Which of the films that contain magnesium has the wanted ionisation energy

Among 9 films that contain magnesium, one with an ionisation energy of 6.52 eV is wanted. Results within 0.05 eV count as a match. The ionisation energy comes from HSE06@PBE calculations in GPAW 26.7.0, done for one candidate after another. The crystal structures had been relaxed with PBE before these calculations. Earlier calculations provide the band gap of all candidates. These values are listed below.

| candidate | crystal structure | film | band gap (eV) |
|---|---|---|---|
| MgBe3O4(010) | Cm | 7.1 Å | 5.555 |
| Mg2As2O7(110) | C2/m | 5.2 Å | 5.011 |
| Mg2Ge(111) | antifluorite | 7.4 Å | 1.146 |
| MgZnO2(001) | – | 9 Å, Zn at the surface | 2.917 |
| MgCdTe2(11-20) | P3m1 | 9.3 Å | 2.673 |
| MgZn3Se2S2(11-20) | P3m1 | 10.0 Å | 3.133 |
| MgZn2SeS2(100) | I-4m2 | 6.0 Å | 3.164 |
| Mg3Se2S(11-20) | P3m1 | 4.2 Å | 4.070 |
| MgBeO2(11-20) | P3m1 | 7.6 Å | 5.004 |

We use a trend to guide the search. For films that contain magnesium, earlier results link a larger band gap to a higher ionisation energy in most cases.

The first crystal to be calculated is Mg2As2O7(110). It gives 9.06 eV. The last result is above the target. So I looked for a smaller band gap. MgZnO2(001) has a band gap of 2.917 eV and gives 5.94 eV. A linear estimate from the last two results gives a band gap of about 3.306 eV. The closest remaining candidate is MgZn2SeS2(100), at 3.164 eV. Its result is 6.49 eV. The target of 6.52 eV is met within the tolerance. The search over crystals took three runs.